Identifying a crystal with a given work function among films that contain silicon

The task is to find, among 10 films that contain silicon, a crystal whose work function is 4.38 eV, within 0.08 eV. Each candidate is calculated in turn with PBE as implemented in the unnamed code.

The table below lists the mean nearest-neighbour distance of the candidates, as obtained in earlier calculations.

| candidate | crystal structure | film | mean nearest-neighbour distance (Å) |
|---|---|---|---|
| NiPtSiGe(010) | – | 12 Å, Pt at the surface | 2.372 |
| Ta2Ni5Pd5Si5Ge3(100) | – | 8 Å, Ta at the surface | 2.384 |
| ZrTiSi2(010) | Pmn2_1 | 13.5 Å | 2.523 |
| NbSi2(100) | I4/mmm | 4.9 Å | 2.579 |
| HfSi(100) | – | 14 Å, Hf at the surface | 2.570 |
| Si2Ge5C3(11-20) | R3m | 5.2 Å | 1.999 |
| TiCoSi(10-10) | P-62m | 10.4 Å | 2.412 |
| LaNi2SiSn(100) | I4mm | 6.4 Å | 2.441 |
| CoNiSiGe(100) | P2_1 | 9.2 Å | 2.301 |
| Mn2CoSi(110) | F-43m | 4.0 Å | 2.410 |

In films that contain silicon, as earlier results show, those with a larger mean nearest-neighbour distance mostly have a smaller work function. The search is directed accordingly. Starting with Si2Ge5C3(11-20), we obtain a work function of 4.60 eV. Because this is too high, the search moves to CoNiSiGe(100), a crystal with a larger mean nearest-neighbour distance of 2.301 Å. Its result is 4.67 eV. The calculation for CoNiSiGe(100) does not follow the rule of thumb, since the result moves away from the target. Other factors besides the mean nearest-neighbour distance matter, so we continue. With the result above the target, we continue with NiPtSiGe(010), whose mean nearest-neighbour distance is larger at 2.372 Å. It gives 4.69 eV. Against the expected trend, NiPtSiGe(010) moves the result away from the target, which shows that the mean nearest-neighbour distance is not all that counts. We continue the search. With the result above the target, we continue with LaNi2SiSn(100), whose mean nearest-neighbour distance is larger at 2.441 Å. It gives 3.60 eV. A straight line through the last two results puts the target at a mean nearest-neighbour distance of about 2.392 Å. Of the crystals left, Ta2Ni5Pd5Si5Ge3(100) comes nearest, with 2.384 Å, and gives 4.35 eV. This value agrees with the target of 4.38 eV within the tolerance, so this crystal is the one looked for.